Pressure needed to reach a target band gap for SiGeO4 (P-3m1)

Sought here is the pressure that gives SiGeO4 (P-3m1) a band gap of 3.816 eV within 0.030 eV. The values come from PBE in CP2K. At settings other than 0, 2, 4 and 6 GPa, no runs can be done.

At 0 GPa, the first run gives 3.473 eV. With the first run at a limit of the range and its value too low, the remaining choices all lie on one side. The run at 4 GPa yields 3.828 eV. This falls within the tolerance, so the search for 3.816 eV ends with two runs. Exactly 3.816 eV would correspond, by interpolation, to about 3.86 GPa.